Which of 13 crystals that contain tantalum reaches a density of states near the Fermi level of 0.288 states/eV per atom, to within 0.050 states/eV per atom? Candidates are calculated in turn with PBE in GPAW. Values of the volume per atom, known from earlier calculations, are given for each candidate in the table below.

| candidate | structure | volume per atom (Å³) |
|---|---|---|
| TiTaW2Si4 | Pmm2 | 15.268 |
| Ta2NbAl6 | C222 | 16.945 |
| Ba2TaBiO6 | P4/mmm | 16.292 |
| Ti3TaSi4 | Pm | 15.037 |
| TiTaRe2 | Heusler | 15.824 |
| TaNbV | Imma | 16.905 |
| TaV | R-3m | 16.607 |
| TaCrC2 | P-6m2 | 11.711 |
| TaNbSe3 | P2_1/m | 20.511 |
| LaCeTa2Se2 | P4mm | 26.076 |
| TaMo2Si6 | C222 | 13.950 |
| TiTa2Si4Ge2 | C222 | 15.105 |
| TiTa7 | P2/m | 18.165 |

Among crystals that contain tantalum, a larger volume per atom mostly goes with a higher density of states near the Fermi level, according to earlier results. The search uses this trend to pick the next candidate.

First, TiTaW2Si4 is calculated, giving a density of states near the Fermi level of 0.445 states/eV per atom.

Since the result exceeds the target, the next choice is TaMo2Si6, whose volume per atom of 13.950 Å³ is smaller. It yields 0.299 states/eV per atom.

This crystal is the one sought, which ends the search after two runs.